The 11 candidates are crystals of space group R-3 that contain oxygen, and the aim is a band gap of 2.547 eV within 0.200 eV. Calculations use HSE06 in VASP, one candidate per run. Structures were relaxed beforehand with PBEsol, not with the method used here.

Listed below is the mean atomic mass of each candidate, known beforehand.

<table>
<tr><th>candidate</th><th>mean atomic mass (u)</th></tr>
<tr><td>Ti3SiO8</td><td>24.97</td></tr>
<tr><td>Y2AlGaO6</td><td>37.05</td></tr>
<tr><td>La2ScAlO6</td><td>44.58</td></tr>
<tr><td>La2ScFeO6</td><td>47.46</td></tr>
<tr><td>Na2MoSnO6</td><td>35.66</td></tr>
<tr><td>La4Ti3O12</td><td>46.91</td></tr>
<tr><td>Al2O3</td><td>20.39</td></tr>
<tr><td>La2MnNiO6</td><td>48.74</td></tr>
<tr><td>TlAgGe2O6</td><td>55.35</td></tr>
<tr><td>AlGaO3</td><td>28.94</td></tr>
<tr><td>ScInBi2O6</td><td>67.37</td></tr>
</table>

The choice was guided by earlier results for crystals of space group R-3 that contain oxygen: where the mean atomic mass is higher, the band gap is mostly smaller.

For Al2O3, taken first, the band gap is 7.765 eV.

Since the last value exceeds the target, a candidate with a higher mean atomic mass is chosen. TlAgGe2O6 (55.35 u) gives 2.026 eV.

A straight line through the last two results puts the target at a mean atomic mass of about 52.18 u. Of those left, La2MnNiO6 comes nearest (48.74 u) and gives 2.535 eV.

The crystal sought has been found.